This part looks for the biaxial strain in the (0001) plane that gives Sb (R-3m) a minimum optical phonon frequency of 100 cm⁻¹, within 1 cm⁻¹. All runs use PBE in the unnamed plane-wave code. Calculations are only available at the following settings: -2, -1, 0, +1 and +2 %.

The first run, at +2 %, gives 92 cm⁻¹. A first run at the outermost setting gave a value that was too low. The only way to go from there is toward the other end, so we tried +1 % next and got 100 cm⁻¹. With that, the result is within the tolerance and the search is done.